TaFePb2O6 (Pmm2): choosing the strain along [001] under uniaxial stress to reach a given band gap

To find the strain along [001] under uniaxial stress that gives TaFePb2O6 (Pmm2) a band gap of 0.644 eV within 0.020 eV, I ran a series of LAK calculations with VASP. The structures used here had previously been relaxed with r2SCAN. I could run the calculations only at the following settings: -1, 0, +1 and +2 %.

A first run at +2 % resulted in 0.758 eV. At the extreme setting used first, the result came out too high. This left settings on one side only, and the following run, at +1 %, gave 0.654 eV. This falls within the tolerance, and the search was complete.